**A search over the share of Sb replaced by As for a target density in AlGa2InSb4 (Pm)**

The aim is a density of 5.199 g/cm³ for AlGa2InSb4 (Pm), within 0.010 g/cm³, by changing the share of Sb replaced by As. Each setting was calculated with PBEsol, using the unnamed plane-wave code. One thing to be aware of is that the setting cannot be varied freely. Runs are possible at 0, 25, 50, 75 and 100 % and at no other values.

The first run, at 25 %, gives 5.243 g/cm³. That lies above the target, and from one run there is no way to know the right direction. So I checked 50 %, and it gives 5.196 g/cm³. That is within the tolerance, so the search stops here.